Which of 11 crystals that contain aluminium has a minimum direct gap of 4.5 eV, within 0.2 eV? The minimum direct gap is calculated for one candidate at a time with PBE0@PBE in GPAW 26.7.0. The calculations start from structures that had already been relaxed with PBEsol.

The candidates and their known mean atomic mass are as follows:

```
candidate	mean atomic mass (u)
Cs2NaAlCl6 (Fm-3m)	52.8
Al2InSb2As (I-4m2)	81.2
Al2B3N5 (C2)	15.6
Al3Ga2InAs6 (Cm)	65.4
AlIn4As3P2 (C2)	77.3
AlGaSbP (R3m)	62.4
AlIn2AsP2 (I-4m2)	65.6
Al2Ga3Sb3P2 (Cm)	69.0
AlGa2N3 (Imm2)	34.7
Al5C3N (P6_3/mmc)	20.5
AlN (zinc blende)	20.5
```

For crystals that contain aluminium, earlier results suggest that the minimum direct gap is mostly smaller where the mean atomic mass is higher. The choice of candidates follows this trend.

First, Al3Ga2InAs6 is calculated. Its minimum direct gap is 2.3 eV. The value falls short of the target. Next is AlGa2N3, which has a lower mean atomic mass (34.7 u), and it gives 4.4 eV. With this result the target is met, and the search among the crystals is complete.